Picking a crystal by mean nearest-neighbour distance from crystals of space group R3m

I go through 13 crystals of space group R3m one by one, calculating the mean nearest-neighbour distance with PBEsol in the unnamed code, until one is within 0.0200 Å of 2.6231 Å.

The mean atomic mass of each candidate, known before the search:

```
candidate    mean atomic mass (u)
TiMoC                        51.9
ZnSe                         72.2
Mg2Hg2TeSe3                 101.8
LuYO2F2                      55.6
HfTaSiC                      99.9
Pt2Ru2SiGe                  115.5
YScGaInN4                    46.8
GaInAsP                      72.6
Hg5Te2Se3                   149.5
ScAlSb2O6                    41.1
BeCd4Te4Se                  104.8
MgZnTe2                      86.2
InAuTe2                     141.7
```

Among crystals of space group R3m, a higher mean atomic mass has mostly gone with a larger mean nearest-neighbour distance in earlier results, so I let the mean atomic mass guide my choice.

I start with LuYO2F2: 2.2762 Å. Too low. I switch to a higher mean atomic mass, choosing BeCd4Te4Se at 104.8 u: 2.6423 Å. That is the one. I stop here.